Which of 14 crystals of space group Imm2 has a shear modulus of 32.44 GPa, within 2.00 GPa? We calculate the shear modulus with PBEsol in VASP 6.6.1, one candidate at a time. The table below lists the volume per atom of each candidate, taken from earlier calculations.

| candidate | volume per atom (Å³) |
|---|---|
| AlIn2As2P | 25.3 |
| Si9Pb | 21.5 |
| Al3As2P | 22.1 |
| Cd2Hg3Te4Se | 33.3 |
| Si2N2O | 12.1 |
| Ga2In3As2P3 | 24.2 |
| Si9Ge | 20.3 |
| Si9Sn | 21.2 |
| Si3GeSn2 | 24.8 |
| Sc3AlN4 | 12.4 |
| Al2GaP2N | 16.7 |
| Cd4HgTe5 | 34.3 |
| GaIn2AsN2 | 17.4 |
| Al2BAsP2 | 18.1 |

A useful pattern from earlier results: among crystals of space group Imm2, a larger volume per atom mostly comes with a lower shear modulus. We will use this as a guide.

We start with Cd4HgTe5. The calculation gives 14.11 GPa. Since the value falls short, we look for a smaller volume per atom. AlIn2As2P has 25.3 Å³, and its result is 32.20 GPa. This crystal matches the target closely enough, and the search is complete.